Finding the thickness of a film with (11-20) faces that gives ZnCdSe2 (P3m1) the wanted mean nearest-neighbour distance

Goal: the thickness of a film with (11-20) faces that brings the mean nearest-neighbour distance of ZnCdSe2 (P3m1) to 2.459 Å, within 0.001 Å. Each run is a calculation with PET-MAD-S 1.6 in UPET 0.3.1. For reference, the settings that can be run are 6.2, 8.2, 10.3 and 12.4 Å. Values in between cannot be computed directly.

First run: at 6.2 Å, the value is 2.457 Å. The value from the first run, taken at an end of the range, was too low. The settings left to try all lie on the same side of it. Of these, 8.2 Å is next, with a result of 2.459 Å. The target of 2.459 Å is now met within the tolerance, so the search ends after two runs.